The aim is a minimum direct gap of 2.346 eV, within 0.080 eV, among 13 crystals that contain arsenic. Each candidate gets its own optB88-vdW calculation in VASP.

Previous calculations give these volumes per atom for the candidates.

```
candidate          volume per atom (Å³)
Al2InAsP2 (P3m1)                 23.428
K3As (Fm-3m)                     32.460
Ca2AuAs (Heusler)                23.483
AlInAs2 (R3m)                    26.297
SnAsBr (P3m1)                    28.956
AlGa2AsP2 (I-4m2)                21.684
Al2GaAs2P (P3m1)                 22.568
Ga2AsP (R3m)                     22.183
ZrAsBr (P3m1)                    26.755
Sr2AuAs (Heusler)                27.518
Li3As (Fm-3m)                    14.337
B2SbAs (R3m)                     16.304
MgAs2O6 (C2/m)                   12.449
```

Earlier results for crystals that contain arsenic show that those with a larger volume per atom mostly have a smaller minimum direct gap. This guides the choice among the candidates.

For AlGa2AsP2, the first candidate, the calculated minimum direct gap is 1.231 eV.

Since this falls short, a candidate with a smaller volume per atom is chosen: MgAs2O6 (12.449 Å³), which returns 2.382 eV.

Close enough to 2.346 eV. This crystal is the one, found after two runs.